The task: among 11 crystals of three elements, find one with a formation energy of -0.83 eV/atom, within 0.04 eV/atom. Each candidate is calculated in turn with PBE in SIESTA.

Earlier calculations give the mean nearest-neighbour distance of each candidate. The table lists them.

| candidate | mean nearest-neighbour distance (Å) |
|---|---|
| TiWC (R3m) | 2.1149 |
| Zr4AlC3 (P6_3/mmc) | 2.3872 |
| Mg5Zn5Ag2 (Pm) | 2.8325 |
| Al3Co2Rh (P-3m1) | 2.4875 |
| InCuSn (I4mm) | 2.9041 |
| Al2AsP (R-3m) | 2.5791 |
| Mn2ZnAg (P4/mmm) | 2.7047 |
| Y2Ga3N5 (I4/mmm) | 2.0749 |
| ZnCr2O4 (I4_1/amd) | 1.9918 |
| Al4As3N (Cmmm) | 2.3389 |
| Hg4Te3S (Pmm2) | 2.7081 |

We can use a trend here. Earlier results for crystals of three elements show that the formation energy is mostly higher where the mean nearest-neighbour distance is larger. This points to the next candidate.

For TiWC, the first candidate, the calculation gives -0.42 eV/atom. The value is above the target. Next is ZnCr2O4, with a smaller mean nearest-neighbour distance of 1.9918 Å. It gives -1.97 eV/atom. Next comes a linear estimate: a mean nearest-neighbour distance of about 2.0823 Å. That points to Y2Ga3N5, whose mean nearest-neighbour distance is 2.0749 Å. It gives -0.81 eV/atom. This is within the tolerance. It is the crystal we were looking for.